The question here is which of 14 point defects in crystals that contain selenium has a change in volume per atom of 2.1 %, within 0.2 %. The change in volume per atom is calculated with PBE+D3(BJ) in VASP, for one candidate at a time.

For each of the candidates, the distance to the site's neighbours has been determined in previous calculations. The values are as follows.

| candidate | crystal structure | defect | mean distance to neighbours (Å) |
|---|---|---|---|
| W2Mo2Se7S | P3m1 | V-doped, cell of 36 atoms | 2.479 |
| Sb2Te2Se | Cm | 12.5% I | 3.200 |
| Hf3Se2S4 | P-3m1 | Sb-doped, cell of 36 atoms | 2.934 |
| W4SeS7 | Pm | 7.14% P | 2.419 |
| ZrHf2Se3S3 | P3m1 | 12.5% Nb | 2.567 |
| W3MoTe4Se4 | Pmm2 | As-doped, cell of 24 atoms | 2.539 |
| WMo3Se5S3 | P3m1 | 20% As | 2.575 |
| PtSnSe2S2 | Pm | In-doped, cell of 24 atoms | 2.677 |
| TaWSe2S2 | P-6m2 | 25% As | 2.789 |
| NbWSe4 | P-6m2 | Sc-doped, cell of 24 atoms | 2.634 |
| WMoTe2Se2 | Imm2 | 12.5% P | 2.410 |
| In8Se7S | Pm | 12.5% Cd | 2.660 |
| Ta2Se | P4/nmm | Nb-doped, cell of 24 atoms | 2.779 |
| ZrHf3Se3S5 | Pm | I-doped, cell of 24 atoms | 2.930 |

Among point defects in crystals that contain selenium, a larger distance to the site's neighbours has mostly gone together with a larger change in volume per atom in earlier results. The search makes use of this tendency.

For the first candidate, As-doped W3MoTe4Se4, the change in volume per atom is found to be -2.2 %.

Being too low, this points towards a larger distance to the site's neighbours. The candidate Sb2Te2Se with 12.5% I, with a distance to the site's neighbours of 3.200 Å, gives 2.0 %.

The value lies within the tolerance, so this is the crystal the search was meant to find.